**How a crystal with a target longitudinal speed of sound is picked out from crystals that contain zinc**

Here it is shown how one of 12 crystals that contain zinc can be found with a longitudinal speed of sound within 0.080 km/s of 4.272 km/s. Each calculation is made with PET-OMat-S in UPET and covers a single candidate.

The following table lists the mean atomic mass of each candidate, which is already known.

\begin{tabular}{lr}
\hline
candidate & mean atomic mass (u) \\
\hline
ZnCu2GeSe4 (I-4) & 72.6 \\
Zn2Cr3AlS8 (R-3m) & 40.7 \\
Zn5Hg2Te6S (R3m) & 109.0 \\
Zn3CdHgS5 (R3m) & 66.9 \\
MgZn7Si4 (P-43m) & 49.5 \\
ZnCuP (half-Heusler) & 53.3 \\
ZnFe2Se4 (spinel) & 70.4 \\
Cs2ZnPbBr6 (P4/mmm) & 101.8 \\
Zn2Cd2SeS3 (Fmm2) & 66.3 \\
MnZn3Cd2O6 (P3m1) & 47.7 \\
ZnAg2Au (Pmm2) & 119.5 \\
MgZnCd2Te4 (Ama2) & 103.1 \\
\hline
\end{tabular}

For crystals that contain zinc, the mean atomic mass and the longitudinal speed of sound have mostly moved in opposite directions in earlier results: a higher mean atomic mass went with a lower longitudinal speed of sound. The next candidate is chosen on this basis. The calculation is first made for MnZn3Cd2O6, giving 5.150 km/s. A higher mean atomic mass should bring the value down, so ZnCu2GeSe4 is chosen, with 72.6 u. Its result is 4.279 km/s. Since the result is close enough to the target, 4.272 km/s, this crystal is taken as the answer.